The question to be answered is at which thickness of a film with (110) faces the band gap of AlP (zinc blende) reaches 3.078 eV, within 0.060 eV. It is answered by calculations with HSE06@PBE in GPAW 26.7.0. Before the values were computed, the structures were relaxed with PBEsol. Only a limited set of settings is available for the calculations, namely 3.9, 7.7, 11.6 and 15.5 Å.

A first run is made at 11.6 Å, and a value of 1.941 eV is obtained.

This is too low, and from a single run the direction of the next step cannot be known. A second run is therefore made at 3.9 Å, giving 3.053 eV.

This is within the tolerance, and the search is ended.